Which of these 11 crystals of space group Pmm2 has a mean nearest-neighbour distance of 2.460 Å, within 0.020 Å? To answer that, the candidates were calculated one at a time with PBEsol in VASP.

Before starting, we already had the mean atomic mass for all candidates, given in the following table.

```
candidate     mean atomic mass (u)
Ga3InAs4                        78
Al2InBSb2AsP                    66
Be2Cd4Te5Se                     99
InAgTeSe                       107
Al3Ga3As2P4                     47
Ti3TaSi8                        46
Al6Sb3AsP2                      55
MgVPBr                          47
Nb2NiPt                        110
Ca2TiSnO6                       34
CsGaSO                          63
```

The choice is guided by earlier results for crystals of space group Pmm2: in those, a higher mean atomic mass mostly came with a larger mean nearest-neighbour distance. The search begins with Nb2NiPt. Its mean nearest-neighbour distance is 2.715 Å. The result is above the target. I therefore moved to a crystal with a lower mean atomic mass, namely Al2InBSb2AsP (66 u), which gives 2.344 Å. Drawing a straight line through the last two points, the target should lie near a mean atomic mass of 80 u. The closest remaining candidate is Ga3InAs4 at 78 u, which gives 2.473 Å. This is close enough to the target of 2.460 Å, so the search ends here, after three runs.